**Finding the biaxial strain in the (001) plane that gives TiTa5C6 (C2/m) a desired mean nearest-neighbour distance**

Calculations with PBEsol in VASP are used to determine the biaxial strain in the (001) plane at which TiTa5C6 (C2/m) reaches a mean nearest-neighbour distance of 2.2130 Å, allowing a deviation of 0.0030 Å. Calculations are available only at -3, -1.5, 0, +1.5 and +3 %, so the answer can be given only in terms of these settings.

The first run, at 0 %, gives 2.1996 Å. It is established that stretching a crystal usually moves its atoms apart. As the value found up to this point is too low, the search continued at +3 %, where the calculation gave 2.2310 Å. Drawing a straight line through the two most recent runs places the target at roughly +1.3 %, so the next run is made at the nearest available setting, +1.5 %, and gives 2.2151 Å. No further calculation is required, as this result already lies within the tolerance.